## Search over strain along [11-20] under uniaxial stress for the product of resistivity and mean free path of CaSi2 (R-3m)

CaSi2 (R-3m), product of resistivity and mean free path. Want 52.54 ×10⁻¹⁶ Ω m², within 0.20 ×10⁻¹⁶ Ω m². Will scan strain along [11-20] under uniaxial stress. r2SCAN calculations in the unnamed plane-wave code. Settings are limited to -2.4, -1.2, 0, +1.2 and +2.4 %. Other values cannot be run.

Started at 0 %. Result: 50.16 ×10⁻¹⁶ Ω m². Under the target. A second setting is needed, +2.4 %. Result is 52.47 ×10⁻¹⁶ Ω m². That is within the tolerance. We stop here.